# A search among crystals that contain aluminium for a chosen effective hole mass

In this section I look among 11 crystals that contain aluminium for one whose effective hole mass is 0.21 mₑ, to within 0.04 mₑ. Each candidate was calculated in turn with PBE, using FLEUR. The atomic positions and cell shapes are those obtained by an earlier relaxation with PBEsol.

The following table summarises the minimum direct gap of each candidate, taken from calculations carried out earlier.

\begin{tabular}{lrr}
\hline
candidate & structure & minimum direct gap (eV) \\
\hline
YAlO3 & cubic perovskite & 3.48 \\
AlInAsP & Pmm2 & 1.10 \\
Y2ScAlO6 & P4/mmm & 2.63 \\
YScAl2N4 & P2/m & 0.70 \\
AlB2AsP2 & I-4m2 & 0.65 \\
Sc2AlN3 & P-3m1 & 1.84 \\
Sc3Al2InN6 & C2/m & 0.85 \\
BaLaAlO4 & I4mm & 2.88 \\
ScAlGa2O6 & R3 & 4.26 \\
AlGa2SbAs2 & I-4m2 & 0.33 \\
YSc2AlN4 & I4/mmm & 0.37 \\
\hline
\end{tabular}

To choose among the candidates, I rely on a trend seen in earlier results for crystals that contain aluminium: where the minimum direct gap is larger, the effective hole mass is mostly larger as well.

1. The search starts with YAlO3. Its effective hole mass is 0.74 mₑ.
2. Too high. The next choice is therefore Y2ScAlO6, with a smaller minimum direct gap of 2.63 eV. Its result is 0.82 mₑ.
3. With Y2ScAlO6 the value went the wrong way, against the expected tendency. Clearly the minimum direct gap does not settle the matter alone, and the search goes on. Since the value exceeds the target, the next candidate should have a smaller minimum direct gap. I chose AlInAsP (1.10 eV) and obtained 0.19 mₑ.

With this, I have found the crystal sought. The search took three runs.